### Finding the shear strain between [110] and [001] that gives BaSrHf2O6 (P4/mmm) a target band gap

We look for the shear strain between [110] and [001] at which BaSrHf2O6 (P4/mmm) has a band gap of 3.612 eV, within 0.009 eV, using rev-vdW-DF2 calculations in CP2K. All structures were taken after a relaxation with r2SCAN. Calculations are available only at the following settings: 0, +1.2, +2.4 and +3.6 %.

The search begins at 0 %, with a result of 3.668 eV. Starting at an extreme setting gave a value above the target. The remaining candidates therefore all lie on one side, and +2.4 % is tried next. The result is 3.550 eV. From the last two runs, a linear estimate gives about +1.1 %. The closest available setting, +1.2 %, yields 3.613 eV. With this value inside the tolerance, no further runs are needed.